Exercise: at which biaxial strain in the (001) plane does the volume per atom of PdPt2IrSi4 (Pm) reach 15.285 Å³, within 0.020 Å³? We answer this with calculations using SevenNet-0 in SevenNet 0.13.0. Only the following settings can be computed: -1, 0, +1 and +2 %.

We start at 0 %. The result is 15.152 Å³. We have a value that is too low. It is known that stretching a crystal usually gives it more volume. This points to +2 % as the next setting. That run gives 15.402 Å³.

Draw a straight line through the last two results. It meets the target near +1.1 %. We run at +1 %, the closest setting. The result is 15.277 Å³. This meets the target of 15.285 Å³ within the tolerance. The search took three runs.